Among 16 crystals of space group Pm, I looked for one with a Debye temperature of 534.3 K to within 20.0 K, running PET-MAD-S 1.6 in UPET 0.3.1 on one candidate after the other.

Here is the mean nearest-neighbour distance of each candidate, taken from earlier calculations:

| candidate | mean nearest-neighbour distance (Å) |
|---|---|
| TaNb3Si3Ge | 2.609 |
| Ga8Sb2As3P3 | 2.423 |
| GaInAsN | 2.183 |
| In3Ag3BiSb | 2.835 |
| Zn6Be4Te6SeS3 | 2.358 |
| Ti2PtMoSi4 | 2.466 |
| Li2SeC2SN2 | 1.498 |
| TiSi2Ge3N8 | 1.780 |
| ZrHf3Si2N2 | 2.351 |
| Al7GaP8 | 2.368 |
| SiGeSnN4 | 1.816 |
| TiSi4GeN8 | 1.749 |
| K6Au2Si5Ge3 | 2.772 |
| Al6Sb2AsP3 | 2.438 |
| Bi4SeS3I4 | 2.822 |
| TiVW2C2 | 2.079 |

For crystals of space group Pm, earlier results link a larger mean nearest-neighbour distance to a lower Debye temperature in most cases. This is used to pick the next candidate.

The first candidate is Zn6Be4Te6SeS3, with a Debye temperature of 287.2 K.

That is too low, so the next pick has a smaller mean nearest-neighbour distance: TiSi2Ge3N8, with 1.780 Å. It gives 609.6 K.

Drawing a straight line through the last two results gives a mean nearest-neighbour distance of roughly 1.915 Å. The closest remaining match is SiGeSnN4 at 1.816 Å, with a result of 517.5 K.

That result is within the tolerance of the target, so this is the crystal the search was after.